## Setting the density of CoNi2Cu2 (R-3m): a search over biaxial strain in the (0001) plane

Search over biaxial strain in the (0001) plane for CoNi2Cu2 (R-3m). Goal: density 9.032 g/cm³ ± 0.010 g/cm³. Each run uses EAM in LAMMPS 22 Jul 2025. Runs are available only at -1.5, -1, -0.5 and 0 %.

Run 1 at -1.5 % yields 9.105 g/cm³.

The result so far is too high, and stretching a crystal usually lowers its density. This points to -0.5 %, which gives 8.969 g/cm³.

By a linear estimate the target lies at about -0.96 %. The next run is at the nearest available setting, -1 %: 9.035 g/cm³.

The result lies within tolerance. Total: three runs.